The goal is a density of 8.26 g/cm³, with a tolerance of 0.10 g/cm³. We go through 12 crystals that contain mercury one at a time and calculate the density with SevenNet-0 in SevenNet 0.13.0.

We already know the mean atomic mass of each candidate. The values follow.

| candidate | structure | mean atomic mass (u) |
|---|---|---|
| Ca2Hg3Si | R-3m | 118 |
| LaNiHgSi | Cmmm | 107 |
| TaHg3 | Cu3Au type | 196 |
| Li2CuHgSb2 | P3m1 | 87 |
| AgHg2N | P4/mmm | 131 |
| CdHgTeSe | Pmm2 | 130 |
| CuAgHgSnSe4 | Ama2 | 101 |
| ZnCdHg2Te4 | Pmm2 | 136 |
| CdHgSeS | R3m | 106 |
| HgTe | P3_221 | 164 |
| Cu7HgTe2S6 | P3m1 | 68 |
| ZnHg2PbTe4 | Pmm2 | 148 |

The choice follows a trend in earlier results for crystals that contain mercury: where the mean atomic mass is higher, the density is mostly higher as well.

We start with CdHgTeSe, which gives 6.43 g/cm³. The result lies below the target. We move to a higher mean atomic mass and take ZnHg2PbTe4 (148 u), which yields 6.59 g/cm³. To bring the result up toward the target, we choose a higher mean atomic mass: HgTe with 164 u, giving 8.22 g/cm³. This crystal is the one the search looks for, so the search ends here.